Crystals that contain rubidium: selection of a crystal with a given minimum direct gap

The aim is to identify which of 14 crystals that contain rubidium has a minimum direct gap of 0.817 eV, within 0.200 eV. The minimum direct gap is calculated for one candidate at a time with GLLB-SC in GPAW 26.7.0. The geometries were taken from an earlier relaxation with r2SCAN.

The mean atomic mass of each candidate is already known and is listed below.

| candidate | structure | mean atomic mass (u) |
|---|---|---|
| RbScHf2O6 | Amm2 | 58.3 |
| RbInTe2 | I4/mcm | 113.9 |
| Rb2PbCl6 | Fm-3m | 65.6 |
| RbYS2 | R-3m | 59.6 |
| Rb4SiO4 | P-1 | 48.2 |
| RbHf2GaO6 | P4/mmm | 60.8 |
| Rb2TeI6 | Fm-3m | 117.8 |
| Rb2GeF6 | Fm-3m | 39.7 |
| Rb2PtI6 | Fm-3m | 125.3 |
| RbBr | rock salt | 82.7 |
| RbI | CsCl type | 106.2 |
| Rb2SnBr6 | Fm-3m | 85.5 |
| RbBrO3 | R3m | 42.7 |
| Rb2Te | antifluorite | 99.5 |

Earlier results for crystals that contain rubidium show that those with a higher mean atomic mass mostly have a smaller minimum direct gap. This is used to guide the choice of candidates.

RbHf2GaO6 was calculated first and yielded 4.442 eV.

As the last result is too high, Rb2Te, with a higher mean atomic mass (99.5 u), was calculated next and gave 5.077 eV.

The result for Rb2Te moved away from the target, contrary to the rule of thumb, so the mean atomic mass is evidently not the only factor. The search continues. To bring the value down, the search moved to a higher mean atomic mass: Rb2PtI6, with 125.3 u, gave 0.934 eV.

The target of 0.817 eV is thereby met within the tolerance, and this crystal is identified as the one sought.